# Finding the pressure that gives Ir (fcc) the wanted volume per atom

For Ir (fcc), we search for the pressure that gives a volume per atom of 14.196 Å³, with a tolerance of 0.020 Å³. The calculations use rev-vdW-DF2 in VASP. Runs can only be done at the following settings: 0, 2.5, 5 and 10 GPa.

Starting at 0 GPa, we obtain 14.385 Å³. The result so far is too high. Since pressure lowers the volume per atom, the next run uses 5 GPa, which gives 14.195 Å³. This value is close enough to the target, and we stop after two runs.